## BiSbTe3 (R3m): the strain along [11-20] under uniaxial stress required for a given mean nearest-neighbour distance

It was to be found at which strain along [11-20] under uniaxial stress the mean nearest-neighbour distance of BiSbTe3 (R3m) comes to 3.0625 Å, within 0.0010 Å. For this, calculations were run with PBE+D3(BJ) in CP2K. No runs can be made at settings other than -4.5, -3, -1.5 and 0 %.

At 0 %, the first run gave 3.0788 Å. Because the result so far was too high and stretching a crystal usually moves its atoms apart, -3 % was chosen next. It gave 3.0619 Å. The tolerance is met by this value, so the search was concluded. Exactly 3.0625 Å would be obtained at about -2.89 %, as estimated by interpolation between the runs.